To find the strain along [001] under uniaxial stress at which GaIn3TeSe3 (Cm) has a mean nearest-neighbour distance of 2.6153 Å (within 0.0006 Å), I ran a series of LDA calculations in SIESTA 5.4.2. Runs are possible at -1, 0, +1 and +2 % and at no other settings.

At 0 %, the calculation gives 2.6076 Å. At this point the result is too low. It is known that stretching a crystal usually moves its atoms apart, so the search moves to +2 %. This gives 2.6151 Å. That is close enough to the target of 2.6153 Å, and the search concludes after two runs.